Finding a crystal with a given minimum direct gap among crystals of four elements

We have 11 crystals of four elements and want the one with a minimum direct gap of 3.554 eV, allowing 0.200 eV. The minimum direct gap is calculated with HSEsol in VASP for one candidate at a time. The atomic positions and cell shapes were relaxed with PBE first.

Each candidate comes with a known mean atomic mass, shown in this table.

| candidate | mean atomic mass (u) |
|---|---|
| ZrHfTi2O8 (P-1) | 41 |
| Ba3HfTi2O9 (P4mm) | 55 |
| AlGaIn2As4 (Cm) | 78 |
| Zn2Cd2TeS3 (P3m1) | 72 |
| BaTi2SnO6 (Pmm2) | 45 |
| BaMgTi2O6 (Pmm2) | 35 |
| Li2TiPbO4 (I-4m2) | 42 |
| Al2GaInN4 (P3m1) | 37 |
| In6SbAsP4 (C2) | 84 |
| Ba2TiPbO6 (Fm-3m) | 63 |
| Ba2LaNbO6 (Fm-3m) | 60 |

Earlier results tell us something useful here: among crystals of four elements, the minimum direct gap is mostly smaller when the mean atomic mass is higher. The choice of candidates follows this trend.

For Zn2Cd2TeS3, our first candidate, the calculation gives 0.366 eV.

We need a higher result, which points to a lower mean atomic mass. BaMgTi2O6, with 35 u, gives 4.676 eV.

A linear estimate gives a mean atomic mass of about 45 u for the target. The nearest remaining candidate is BaTi2SnO6 (45 u), which gives 3.382 eV.

We are within the tolerance now, so the search stops here with this crystal after three runs.